**Choosing the strain along [001] under uniaxial stress that gives ScTaPd6 (P4/mmm) a wanted volume per atom**

The question here is at which strain along [001] under uniaxial stress the volume per atom of ScTaPd6 (P4/mmm) reaches 15.907 Å³, within 0.005 Å³, and we answer it with CHGNet 0.3.0 calculations in the chgnet package. Keep in mind, though, that runs are possible at 0, +1.5, +3 and +4.5 % and nowhere in between.

First we try 0 %. That gives 15.889 Å³. What we have so far is too low. Physics helps here: stretching a crystal usually gives it more volume. Following that, the next setting is +1.5 %, and it gives 15.910 Å³. This lands close enough to 15.907 Å³, so we are done after two runs.